We look among 12 point defects in crystals that contain aluminium for a maximum gap near the Fermi level of 1.705 eV, within 0.100 eV. The maximum gap near the Fermi level is computed for a single candidate at a time, using PBEsol in the unnamed plane-wave code.

Earlier calculations give the distance to the site's neighbours of each candidate. The table lists them.

| candidate | crystal structure | defect | mean distance to neighbours (Å) |
|---|---|---|---|
| AlIn3P4 | P-42m | 25% Se, −2.4% biaxial strain in the (001) plane | 2.6537 |
| AlGa3O6 | R3 | Sn-doped, cell of 40 atoms | 2.1258 |
| Al2InN3 | Cm | C-doped, cell of 36 atoms | 2.0093 |
| Sc2AlInO6 | R3 | Cd-doped, cell of 40 atoms | 2.2173 |
| Al6Ge5 | R-3c | Si-doped, cell of 44 atoms | 2.5374 |
| AlGa2In3P6 | C2 | Sn-doped, cell of 36 atoms | 2.5493 |
| ZnAlGaO4 | Imma | Li-doped, cell of 28 atoms | 1.9663 |
| AlAgHg2S4 | I-42m | Sb-doped, cell of 32 atoms | 2.6598 |
| AlGa6InN8 | Pm | 6.25% C | 1.9580 |
| Sc2AlGaO6 | R3 | Zn-doped, cell of 40 atoms | 2.0785 |
| AlN | wurtzite | 6.25% Pb, +1% biaxial strain in the (0001) plane | 2.2516 |
| AlGa2In2P5 | Cm | As-doped, cell of 30 atoms | 2.4571 |

Earlier results for point defects in crystals that contain aluminium show a pattern. Those with a larger distance to the site's neighbours mostly have a smaller maximum gap near the Fermi level. This guides the choice of the next candidate.

1. First up is Sn-doped AlGa3O6, with a maximum gap near the Fermi level of 2.793 eV.
2. The result is above the target. We turn to a crystal with a larger distance to the site's neighbours: AlN with 6.25% Pb, at 2.2516 Å. Its result is 2.073 eV.
3. To bring the value down, we need a larger distance to the site's neighbours. As-doped AlGa2In2P5 has 2.4571 Å and gives 1.265 eV.

The search ends here without a match. Going by the results so far and the rule behind the search, the wanted crystal should have a distance to the site's neighbours between 2.2516 Å and 2.4571 Å. None of the untried candidates falls in that range. The closest result came from AlN with 6.25% Pb, at 2.073 eV.